## Finding a crystal with a required bulk modulus among crystals with the half-Heusler structure

Here we search 11 crystals with the half-Heusler structure for one with a bulk modulus of 38.39 GPa, accepting a deviation of 4.00 GPa. The calculations, made one candidate at a time, use PBEsol in GPAW 26.7.0.

The table below lists the volume per atom of each candidate, as known from earlier calculations.

```
candidate  volume per atom (Å³)
InNiSb                   19.638
ZrNiSn                   18.579
HfNiSn                   18.360
InAgAu                   21.559
AlCuRu                   14.765
VCoSi                    12.945
MgAgSn                   22.212
TiNiSn                   16.817
LuNiSb                   19.616
LiCuBi                   20.482
LiInSn                   24.705
```

It helps to know a trend seen in earlier results for crystals with the half-Heusler structure: a larger volume per atom usually comes with a lower bulk modulus. We rely on this trend when picking candidates.

To begin with, we calculate ZrNiSn and find a bulk modulus of 135.55 GPa. The result exceeds the target. Following the rule of thumb, we move to a larger volume per atom and calculate MgAgSn, whose volume per atom is 22.212 Å³. The result is 65.48 GPa. Assuming a straight line through the two most recent points, the target should correspond to a volume per atom of about 23.617 Å³. We therefore calculate LiInSn, whose volume per atom of 24.705 Å³ is closest, and obtain 40.38 GPa. This is the crystal we were looking for, and the search ends here after three runs.